The question addressed is at which strain along [100] under uniaxial stress the band gap of Ta3NbO10 (P1) comes to 4.55 eV, within 0.01 eV. It is answered with evGW0@r2SCAN calculations in VASP. All structures had previously been relaxed using r2SCAN. Runs are restricted to -3, -1.5, 0, +1.5 and +3 %.

A value of 4.61 eV results from the initial run at -1.5 %.

This is too high, and one run does not show which way to go, so a second run is made at -3 %. It gives 4.55 eV. The target of 4.55 eV is thereby met within the tolerance. No further runs are needed.